### Finding the biaxial strain in the (11-20) plane that sets the volume per atom of Cs3Sb2Cl9 (P321)

Which biaxial strain in the (11-20) plane brings the volume per atom of Cs3Sb2Cl9 (P321) to 35.314 Å³ within 0.030 Å³? Runs with PBE in VASP 6.6.1 answer this. The search is limited to -2.25, -1.5, -0.75 and 0 %. Runs at other settings are not possible.

We start at 0 %. The result is 35.855 Å³. So far the result is too high. We know that stretching a crystal usually gives it more volume. This points to -1.5 %, which gives 35.307 Å³. This lies within the tolerance of the target. The search took two runs.